Which of 8 crystals that contain barium has a density of states near the Fermi level of 0.297 states/eV per atom, within 0.050 states/eV per atom? The density of states near the Fermi level is calculated with PBE+D3(BJ) in GPAW for one candidate at a time.

The table below summarises the volume per atom of the candidates, known from earlier calculations.

\begin{tabular}{lrr}
\hline
candidate & structure & volume per atom (Å³) \\
\hline
Ba3Ge & P6\_3/mcm & 53.262 \\
Ba3Si & P6\_3/mcm & 53.222 \\
BaZrTe6 & Amm2 & 30.197 \\
Ba3C & P6\_3/mcm & 44.610 \\
BaAl4 & I4/mmm & 22.863 \\
BaSi2 & P6/mmm & 24.389 \\
Ba2N & R-3m & 34.171 \\
Ba3B & P6\_3/mcm & 46.473 \\
\hline
\end{tabular}

Since earlier results for crystals that contain barium show a larger volume per atom mostly going with a higher density of states near the Fermi level, the candidates are chosen accordingly.

The search starts with Ba3Si, which gives 1.529 states/eV per atom. Since the result is too high, the next candidate has a smaller volume per atom. This is BaAl4, at 22.863 Å³, and it gives 0.265 states/eV per atom. The crystal thus meets the target within the tolerance, and the search ended.